This search determines the biaxial strain in the (0001) plane that gives Si4Sn (R3m) a strain normal to the plane of 1.1 % within 0.2 %. Each run is a SevenNet-0 calculation in SevenNet 0.13.0. The available settings are limited to -2.4, -1.2, +1.2 and +2.4 %.

The search begins at +1.2 %, which gives -0.9 %. The last result is too low. Given that a crystal that is stretched in a plane usually gets thinner across it, the search moves to -2.4 %. This setting yields 2.0 %. From a straight line through the two latest points, the target lies at about -1.3 %. At -1.2 %, the nearest setting, the result is 1.1 %. This is within the tolerance, and the search ends here.